We want the pressure at which Ga3As2P (P3m1) has a band gap of 1.325 eV. A deviation of up to 0.010 eV is acceptable. The calculations use GLLB-SC in GPAW 26.7.0. The crystal structures were relaxed beforehand with PBE. Only the settings 0, 2, 4 and 6 GPa are open to us.

At 0 GPa, the first run yields 1.058 eV. The first run used an extreme setting. Its value is too low. Only settings on one side remain. The next run uses 4 GPa. It gives 1.259 eV. Fitting a straight line to the last two runs gives about 5.3 GPa. So the next run is at 6 GPa. It gives 1.319 eV. So 6 GPa is the answer: it gives 1.319 eV. The search used three runs.

All runs so far are collected below in the order in which they were carried out.

| pressure (GPa) | band gap (eV) |
|---|---|
| 0 | 1.058 |
| 4 | 1.259 |
| 6 | 1.319 |